**Screening crystals that contain sulfur for a target band gap**

To find which of 11 crystals that contain sulfur has a band gap of 1.02 eV within 0.10 eV, candidates are calculated one at a time with LDA in Quantum ESPRESSO. All structures used here had previously been relaxed with PBEsol. Below, each candidate is listed with its mean atomic mass, which is known beforehand.

```
candidate    structure  mean atomic mass (u)
Cd2SeS           P-4m2                 83.96
Ag2AuAsS4        P-42m                 76.98
YAuSO              R3m                 83.48
Rb2SeS2N2O3         Pm                 39.00
CdAg2SiS4        I-42m                 60.56
Li2CdSiS4        I-42m                 35.33
CdS2              Pa-3                 58.84
BeSO4              I-4                 17.51
Zn2InCuS4        I-42m                 54.67
Hg4Se3S          P-43m                133.92
Cu2TeS              Cm                 71.69
```

Among crystals that contain sulfur, a higher mean atomic mass has mostly gone with a smaller band gap in earlier results, and the search uses this as a guide. The search starts with Zn2InCuS4, whose band gap comes out as 0.71 eV. To bring the value up, a crystal with a lower mean atomic mass is chosen: Rb2SeS2N2O3, at 39.00 u. It gives 0.99 eV. This crystal is the one that was looked for, so the search ends after two runs.